# A crystal with a chosen change in volume per atom among point defects in crystals that contain selenium

We look for a crystal among 13 point defects in crystals that contain selenium with a change in volume per atom of −1.45 %. A result within 0.10 % counts. Each candidate is calculated on its own with PBE+D3(BJ) in GPAW. Earlier calculations give the distance to the site's neighbours for each candidate. They are listed in the table below.

| candidate | crystal structure | defect | mean distance to neighbours (Å) |
|---|---|---|---|
| Se | P3_221 | 1.85% Te | 2.623 |
| ZrHfSe4 | P-3m1 | Cl-doped, cell of 36 atoms | 2.695 |
| Sn2SeS3 | P3m1 | Ga-doped, +1% biaxial strain in the (0001) plane, cell of 24 atoms | 2.526 |
| Nb2SeO3 | P3m1 | 25% Ta, −3% biaxial strain in the (0001) plane | 2.050 |
| GaInTeSe | R3m | 14.3% I, −1.5% biaxial strain in the (0001) plane | 2.829 |
| W2Se3S | P3m1 | 16.7% Br | 2.706 |
| BiSb3Te5Se | R3m | I-doped, cell of 30 atoms | 3.192 |
| Ga2TeSe | P-6m2 | 25% As | 2.469 |
| MoSeS | P6_3mc | Sb-doped, cell of 24 atoms | 2.710 |
| In4Te2SeS | P3m1 | P-doped, cell of 32 atoms | 2.547 |
| NbMoSe3S | P3m1 | 16.7% Ta | 2.519 |
| ZrSeS | P3m1 | As-doped, cell of 27 atoms | 2.692 |
| W4Te3Se5 | P3m1 | 20% I | 2.847 |

Among point defects in crystals that contain selenium, a larger distance to the site's neighbours mostly goes with a larger change in volume per atom. This is known from earlier results. It guided my choice.

First we calculate Sb-doped MoSeS. It gives 1.54 %. The result is above the target. The next candidate should have a smaller distance to the site's neighbours. We choose Ga2TeSe with 25% As, at 2.469 Å. It gives −1.44 %. The value is close enough to −1.45 %. This crystal is the answer.